Which of 14 crystals of space group R3m has a maximum zone-centre phonon frequency without LO shift of 298 cm⁻¹, within 20 cm⁻¹? We calculate the maximum zone-centre phonon frequency without LO shift with r2SCAN in the unnamed code, one candidate at a time. The starting point is the volume per atom of each candidate, which earlier calculations supply as follows.

```
candidate  volume per atom (Å³)
BaTiO3                     13.0
B4AsP3                     12.2
ZnS                        19.6
ScZnGaO4                   11.3
InGaZnO4                   11.6
MgZnS2                     21.1
HgS                        26.1
CdS                        25.4
MgZnO2                     11.8
ZnAlGaO4                   10.3
In4AsP3                    26.4
CuCSN                      17.0
Al4AsP3                    21.1
Ga4AsP3                    20.9
```

The choice of the next candidate follows a trend seen in earlier results for crystals of space group R3m: a larger volume per atom mostly comes with a lower maximum zone-centre phonon frequency without LO shift. A first calculation, for ZnS, returns 341 cm⁻¹. This result is too high, so we turn to a crystal with a larger volume per atom: MgZnS2, whose volume per atom is 21.1 Å³. It gives 395 cm⁻¹. Contrary to the rule of thumb, MgZnS2 takes us further from the target. The volume per atom alone does not decide the outcome, and the search goes on. We are above the target and move to CdS, whose volume per atom of 25.4 Å³ is larger. This gives 295 cm⁻¹. After three runs, CdS yields 295 cm⁻¹ and so meets the target.